The question is at which share of Zn replaced by Ni the net spin moment per atom of MgZnO2 (P3m1) reaches 0.259 μB, within 0.020 μB. Calculations with r2SCAN in the unnamed plane-wave code answer it. The calculations cover only the settings 25, 50, 75 and 100 %.

Starting at 100 %, the value is 0.500 μB.

Too high a result at the end of the range leaves only one direction open. The first run gave such a result. The next run therefore uses 75 %. It yields 0.375 μB.

A straight line through the last two points crosses the target at about 52 %. The run at 50 %, the nearest setting, gives 0.250 μB.

This is within the tolerance. The search ends here.